## Searching crystals that contain bromine for one with the wanted effective hole mass

The question was which of 11 crystals that contain bromine has an effective hole mass of 1.88 mₑ, to within 0.04 mₑ. I calculated the effective hole mass for one candidate at a time with r2SCAN in VASP 6.6.1. Here are the band gaps of the candidates, as known from previous calculations:

| candidate | structure | band gap (eV) |
|---|---|---|
| Cs2AgBiI2Br4 | I4/mmm | 1.324 |
| CsRbPb2Br6 | P4/mmm | 2.038 |
| CsAg2IBrCl | Pmmn | 2.663 |
| Cu3AgBr4 | P-43m | 0.812 |
| WPb3BrClO5 | Cmcm | 2.794 |
| Cs2Pb2I5Br | I4/mmm | 1.733 |
| PbBr2 | P4_2/mnm | 2.965 |
| Cs2AgAuBr3Cl3 | Fmm2 | 0.610 |
| KPbBr3 | Pnma | 3.721 |
| Cs2AgSbBr6 | Fm-3m | 1.105 |
| Cs2AgAuBr6 | I4/mmm | 0.608 |

I chose candidates with one trend in mind: in earlier results for crystals that contain bromine, those with a larger band gap tend to have a larger effective hole mass.

I started with Cs2AgAuBr3Cl3, which came out at 0.32 mₑ. With the result too low, I turned to KPbBr3, which has a larger band gap (3.721 eV), and obtained 1.89 mₑ. So this is the crystal in question, and the search ended after two runs.